### The volume per atom of GeSb2Te4 (R-3m) as a function of pressure

The question is which pressure gives GeSb2Te4 (R-3m) a volume per atom of 26.52 Å³, within 0.30 Å³. Runs at several settings with PBE+D3(BJ) in the unnamed plane-wave code answer it. For reference, the available settings are -1, 0, 0.7, 1.5, 3, 5, 7.5 and 10 GPa, and no others.

Starting at 0 GPa, the calculation gives 29.91 Å³.

The current value is too high. From physics, pressure lowers the volume per atom, so the search steps to 1.5 GPa. This gives 28.97 Å³.

From the last two runs, a linear estimate gives roughly 5.41 GPa. The next run is at 5 GPa, the nearest available setting, with a result of 27.35 Å³.

The last two points define a straight line that meets the target at about 6.79 GPa. At 7.5 GPa, the closest available setting, the value is 26.43 Å³.

The result meets the target within the tolerance, which ends the search after four runs.